## Locating the strain along [0001] under uniaxial stress at which Al2Ni (CdI2 type) attains a target maximum zone-centre phonon frequency without LO shift

For Al2Ni (CdI2 type), the strain along [0001] under uniaxial stress required for a maximum zone-centre phonon frequency without LO shift of 390 cm⁻¹ within 1 cm⁻¹ is located by successive PET-MAD-S 1.6 runs in UPET. Calculations are available only at the following settings: -2.4, -1.6, -0.8 and 0 %.

At 0 %, the initial calculation yields 382 cm⁻¹. An extreme setting was tried first. Its result was too low, which leaves only the settings on one side of it. Of these, −0.8 % is run next and gives 387 cm⁻¹. Taking the last two results as linear gives about −1.28 % for the target. The nearest available setting is −1.6 %, with 390 cm⁻¹. Result: −1.6 %, giving 390 cm⁻¹ (target 390 cm⁻¹). Total: three runs.